Finding a wanted effective hole mass among crystals that contain tantalum

This search asks which of 17 crystals that contain tantalum has an effective hole mass of 1.790 mₑ to within 0.070 mₑ. Candidates are calculated one by one with LDA, using SIESTA 5.4.2. For each candidate the band gap is already known from earlier calculations:

| candidate | structure | band gap (eV) |
|---|---|---|
| LiTaO3 | R-3c | 3.242 |
| NaTaN2 | R-3m | 1.241 |
| TaBiC2 | R3m | 0.711 |
| TaV2SbO10 | Pm | 1.279 |
| Li7TaSe6 | R3 | 0.731 |
| TaAgO3 | R-3c | 1.655 |
| Li7TaS6 | R3 | 1.122 |
| TaNb3N4O4 | Cm | 1.700 |
| TaNO | C2/m | 2.181 |
| Ba3SrTa2O9 | P-3m1 | 3.311 |
| Li3TaS4 | P-43m | 3.044 |
| Ba3Ta2SnO9 | P-3m1 | 1.466 |
| NaTaO2 | P6_3/mmc | 1.503 |
| Sc2TaNbO8 | Immm | 2.140 |
| TaNbAg2O6 | R3 | 1.342 |
| TaFeSb | half-Heusler | 0.820 |
| CsRb2TaO8 | I-42m | 3.263 |

Among crystals that contain tantalum, a larger band gap has in earlier results mostly gone with a larger effective hole mass, and we use this to pick the next candidate. We start with NaTaN2, which gives 0.340 mₑ. We need a higher value, so we choose Li3TaS4 with its larger band gap of 3.044 eV. It gives 1.742 mₑ. This crystal meets the target of 1.790 mₑ, so the search stops after two runs.